**Which of the crystals of three elements has the wanted band gap**

Below, 12 crystals of three elements are examined one at a time until one has a band gap within 0.08 eV of 2.66 eV. Each band gap is calculated with mBJ in VASP 6.6.1. All crystal structures were first relaxed with r2SCAN, and the calculations were then done on those structures. The following table lists the known mean atomic mass of each candidate.

```
candidate  structure  mean atomic mass (u)
V2ZnO6          C2/m                    29
Zn6Te5O         P31m                    87
V2MoO8          Cmm2                    30
HfZnN2      I4_1/amd                    68
Mg3TeSe2        P3m1                    60
TiSi3O8         Cmmm                    22
Ca3ZnS4        Pm-3m                    39
WMoO6           P2_1                    47
Cs2PtI6        Fm-3m                   136
NaTaO3          R-3c                    50
TlAgTe          Pnma                   147
Sn4Te3S        Pm-3m                   111
```

In earlier results for crystals of three elements, the band gap was mostly smaller when the mean atomic mass was higher. The next candidate is chosen with this in mind. The first candidate is Sn4Te3S, whose band gap comes out at 0.00 eV. Since the value falls short of the target, TiSi3O8 was taken next because of its lower mean atomic mass of 22 u. The result is 3.14 eV. A straight line through the last two results puts the target at a mean atomic mass of about 36 u. Of the remaining candidates, Ca3ZnS4 comes nearest (39 u), and it gives 1.34 eV. From a linear estimate based on the last two results, the target should lie at a mean atomic mass of roughly 27 u. We take V2ZnO6, whose mean atomic mass of 29 u is nearest, and get 2.66 eV. This crystal meets the target of 2.66 eV, and the search stops after four runs.